The search concerned 14 crystals that contain thallium. A Debye temperature of 219 K, with a tolerance of 7 K, was to be found, and the candidates were calculated one at a time at the PBEsol level with VASP 6.6.1.

The mean nearest-neighbour distance of each candidate is known from earlier calculations and is listed below.

```
candidate,structure,mean nearest-neighbour distance (Å)
TlCl,Cmcm,2.945
InTlS2,R-3m,2.769
BaMg2Tl,Heusler,3.304
GaTlAsP,R3m,2.439
TlCuTe2,P-4m2,2.641
Lu3TlC,Pm-3m,2.554
NaTl3,Cu3Au type,3.369
TlCuSe2,I-42d,2.467
Tl2WCl6,Fm-3m,2.587
MgTl,CsCl type,3.136
ZnTlF3,cubic perovskite,2.229
AlTlSe2,I4/mcm,2.608
NbTlPt,half-Heusler,2.705
TlCuS2,P-4m2,2.355
```

In earlier results for crystals that contain thallium, candidates with a larger mean nearest-neighbour distance mostly showed a lower Debye temperature. The search is directed accordingly.

1. NaTl3 was calculated first, yielding a Debye temperature of 107 K.
2. The value falls short of the target. Accordingly, InTlS2, whose mean nearest-neighbour distance is smaller at 2.769 Å, was calculated next and yielded 224 K.

This crystal meets the tolerance and is recorded as the result of the search, which required two runs.